Among 9 crystals that contain tungsten, we look for a formation energy of -0.212 eV/atom within 0.040 eV/atom, running rVV10 calculations in VASP 6.6.1 for one candidate at a time.

For each candidate, the volume per atom is already known from earlier calculations:

\begin{tabular}{lrr}
\hline
candidate & structure & volume per atom (Å³) \\
\hline
WSe2 & P6\_3mc & 21.64 \\
VWTe2S2 & P3m1 & 22.33 \\
TaW2CN2 & P-6m2 & 10.88 \\
W4TeSe7 & Cm & 22.20 \\
WMoTe3S & P3m1 & 24.44 \\
WTe2 & Pa-3 & 26.03 \\
WMoO6 & Amm2 & 12.83 \\
NbWS4 & P-6m2 & 19.28 \\
Re3WTe4S4 & P3m1 & 22.02 \\
\hline
\end{tabular}

For crystals that contain tungsten, earlier results show that the formation energy mostly rises with the volume per atom, with a larger volume per atom giving a higher formation energy. This steers the search. We start with VWTe2S2, which gives -0.468 eV/atom. To bring the value up, we take WMoTe3S, a crystal with a larger volume per atom of 24.44 Å³. The result is -0.218 eV/atom. This is the crystal in question, and the search ends after two runs.